# Which share of Pb replaced by Ba brings the band gap of Zr2TiPb3O9 (P3m1) to its target value

Using r2SCAN in VASP, we searched for the share of Pb replaced by Ba that brings the band gap of Zr2TiPb3O9 (P3m1) to 3.023 eV, with a tolerance of 0.010 eV. The structures used here were relaxed beforehand with PBE. The calculations could only be carried out at 0, 33.3, 66.7 and 100 %, so the answer has to be read from these settings.

A first run at 100 % yielded 2.946 eV.

After the first run, made at an extreme of the range, came out too low, the direction of the search was fixed, and the following run at 33.3 % produced 3.019 eV.

The result matches the target of 3.023 eV within the tolerance, and with two runs made the search was finished.